At which strain along [001] under uniaxial stress does the band gap of RbCaIBr2 (Pmma) come to 3.112 eV, within 0.010 eV? Calculations with LDA in CP2K are used to answer this. Before the present calculations, each structure was relaxed with PBE. No runs can be made at settings other than -2.4, -1.2, 0, +1.2 and +2.4 %.

The search begins at 0 %, which gives 3.169 eV. The result lies above the target. With only one run the trend is unknown, so -2.4 % is tried next and gives 3.250 eV. The last two runs define a straight line that meets the target at about +1.7 %. Running at the nearest available setting, +1.2 %, gives 3.108 eV. With this result the target of 3.112 eV is met within the tolerance, after three runs in total.

For reference, all runs are tabulated below in the order of execution.

| strain (%) | band gap (eV) |
|---|---|
| 0 | 3.169 |
| -2.4 | 3.250 |
| 1.2 | 3.108 |